What pressure puts the density of TiSiO4 (F-43m) at 1.913 g/cm³? Within 0.005 g/cm³ is good enough. We try settings one by one with PBEsol in VASP. The choices are 0, 2, 4 and 6 GPa. Those are the only settings we can run.

We start at 0 GPa. That gives 1.880 g/cm³.

Right now we are too low. Here is the physics: pressure raises the density. That points to 2 GPa. The result is 1.911 g/cm³. That is close enough to 1.913 g/cm³. The search is done after two runs.